This search asks which of 12 crystals of space group R-3m that contain oxygen has a minimum direct gap of 2.7 eV, within 0.1 eV. We calculate the minimum direct gap with PBEsol in the unnamed plane-wave code, one candidate at a time.

The following table lists the formation energy for each candidate, taken from earlier calculations.

| candidate | formation energy (eV/atom) |
|---|---|
| Zn2GaIn3O8 | -1.6156 |
| Mg3ZnGe2O8 | -2.1938 |
| Mg3ZnSn2O8 | -2.0980 |
| LiAlO2 | -2.7940 |
| Ca3Ta2O8 | -2.9769 |
| YCuO2 | -2.4123 |
| Mg3ZnSi2O8 | -2.6281 |
| YAuO2 | -2.2673 |
| KBiO2 | -1.3331 |
| CaZnO2 | -2.1522 |
| AlGaAg2O4 | -1.6507 |
| LiScO2 | -2.9012 |

For crystals of space group R-3m that contain oxygen, earlier results link a higher formation energy to a smaller minimum direct gap in most cases, and the choice of the next candidate follows this trend.

1. The first candidate is LiScO2, with a minimum direct gap of 3.8 eV.
2. Too high, so we choose YCuO2, whose formation energy is higher at -2.4123 eV/atom. Its result is 2.6 eV.

This crystal meets the target, and the search ends.